# The formation energy of crystals that contain niobium and the search for a prescribed value

The following question is considered: which of 11 crystals that contain niobium has a formation energy of -0.81 eV/atom, within 0.03 eV/atom? The formation energy is obtained with rev-vdW-DF2 in VASP, one candidate after another. Earlier calculations provide the mean nearest-neighbour distance for every candidate. These values are collected in the following table.

```
candidate     structure  mean nearest-neighbour distance (Å)
Nb2Mo2Te5Se3       P3m1                               2.6892
Nb4Te5S3             Pm                               2.6115
NbW3Te3Se5         P3m1                               2.6271
NbWO4             I-4m2                               1.9986
NbMo3Se8          P-6m2                               2.5564
NbWS4                Cm                               2.4271
NbS2                R3m                               2.4762
NbSnS4            P-3m1                               2.5372
Nb2TeSe2S          P3m1                               2.5972
NbSiSnC            Pmm2                               2.1422
TaNbSi4          P4/mmm                               2.6876
```

The selection makes use of the observation, from earlier results for crystals that contain niobium, that a larger mean nearest-neighbour distance is mostly accompanied by a higher formation energy.

As the first candidate, NbMo3Se8 is taken. Its formation energy comes out as -0.72 eV/atom.

A crystal with a smaller mean nearest-neighbour distance is needed because the last value is too high. The choice falls on NbSnS4 (mean nearest-neighbour distance 2.5372 Å), which gives -0.80 eV/atom.

This crystal is therefore the one that was sought, and the search ends.